Using r2SCAN in VASP, we calculate the mean nearest-neighbour distance of 11 crystals that contain molybdenum one at a time until one reaches 2.1200 Å, within 0.0300 Å.

We start from the mean atomic mass of the candidates, which is known and listed here.

| candidate | structure | mean atomic mass (u) |
|---|---|---|
| Cr3MoSi4 | R3 | 46 |
| Sr2MnMoO6 | Fm-3m | 42 |
| TiCo3Ru3Mo | P4mm | 78 |
| TaCo3Ru3Mo | P-4m2 | 95 |
| MoP2 | P6/mmm | 53 |
| KIn2MoF6 | Fm-3m | 48 |
| Ta2MoSi6 | C222 | 70 |
| WMo2Si5Ge | Cm | 65 |
| MoPO5 | P4/n | 30 |
| TaAlW4Mo2 | P4/mmm | 142 |
| MoSnO5 | Pmc2_1 | 42 |

The choice of candidates is guided by earlier results for crystals that contain molybdenum, in which a higher mean atomic mass usually came with a larger mean nearest-neighbour distance. The search starts with Ta2MoSi6, whose mean nearest-neighbour distance is found to be 2.5497 Å. This is too high, so a crystal with a lower mean atomic mass is chosen next: MoPO5, with a mean atomic mass of 30 u. It gives 1.5729 Å. Drawing a straight line through the two most recent results, the target corresponds to a mean atomic mass of roughly 52 u. Of the candidates left, MoP2 (53 u) is nearest, and its result is 2.4817 Å. Since the value is too high, we move to a crystal with a lower mean atomic mass, namely Sr2MnMoO6 at 42 u. Its result is 2.1173 Å. The search thus ends with this crystal, which matches the target of 2.1200 Å within the tolerance. In total it took four runs.